The density of states near the Fermi level across crystals that contain iron and how to hit a target

Using Quantum ESPRESSO with AM05, we calculate the density of states near the Fermi level of 10 crystals that contain iron one at a time until one comes within 0.030 states/eV per atom of 0.518 states/eV per atom. The geometries were taken from an earlier relaxation carried out with r2SCAN. For guidance, the table below gives the known mean atomic mass of every candidate.

| candidate | structure | mean atomic mass (u) |
|---|---|---|
| AlInFe4B4 | Cmmm | 40.84 |
| MnFeP | P-62m | 47.25 |
| Sr2FeSnO6 | Fm-3m | 44.58 |
| V2CrFe | Heusler | 52.43 |
| FeNi2Pd | R3m | 69.91 |
| FeCoPdPt | Pmmm | 104.07 |
| MnFeAs | P-62m | 61.90 |
| Fe3Co2Pt | P-3m1 | 80.08 |
| Sr2HfFeO6 | Fm-3m | 50.56 |
| SrFe2As2 | I4/mmm | 69.83 |

Earlier work on crystals that contain iron suggests a helpful rule for them: where the mean atomic mass is higher, the density of states near the Fermi level is mostly higher as well. This guides the choice. Our first calculation, for SrFe2As2, yields 0.601 states/eV per atom. Since the result is above the target, the next candidate should have a lower mean atomic mass. We pick MnFeAs (61.90 u), which gives 0.596 states/eV per atom. Too high, so a lower mean atomic mass is called for. The next choice is Sr2HfFeO6, at 50.56 u, and it yields 0.375 states/eV per atom. A linear estimate from the last two results points to a mean atomic mass near 57.90 u. The nearest remaining candidate is V2CrFe, at 52.43 u, which yields 0.517 states/eV per atom. This crystal fits the target of 0.518 states/eV per atom, which ends the search.